Which of 12 crystals that contain cadmium has a formation energy of -1.25 eV/atom, within 0.05 eV/atom? Candidates are run in turn with MACE-MPA-0 in MACE. Table of mean nearest-neighbour distances for all candidates, taken from earlier calculations:

```
candidate    structure  mean nearest-neighbour distance (Å)
MgCd5O6           P31m                                2.127
CdO                R3m                                2.226
CdCuSeSO8           Cm                                1.667
HfCd2O4           Pbam                                2.144
CdSe          wurtzite                                2.696
Cd3Se2S           Imm2                                2.620
Mg4CdTe4Se        R-3m                                2.939
ZnCdO2             R3m                                2.049
BaZnCd2O4       P4/mmm                                2.302
Mg2ZnCdAgAu      P-6m2                                2.766
Mg14CdSb         P-6m2                                3.152
Mg2ZnCdSeS3       Amm2                                2.468
```

Earlier results for crystals that contain cadmium show that those with a larger mean nearest-neighbour distance mostly have a higher formation energy. This guides the choice of candidates.

Run 1: HfCd2O4, -2.21 eV/atom. The value falls short of the target. Next is Mg2ZnCdAgAu, which has a larger mean nearest-neighbour distance (2.766 Å). Result: -0.23 eV/atom. The last two results, joined by a straight line, point to a mean nearest-neighbour distance of roughly 2.446 Å. Next: Mg2ZnCdSeS3 (2.468 Å), result -1.01 eV/atom. By a linear estimate the target corresponds to a mean nearest-neighbour distance of about 2.376 Å. The nearest remaining candidate, BaZnCd2O4 (2.302 Å), gives -1.23 eV/atom. This is the crystal that was looked for, and the search ends.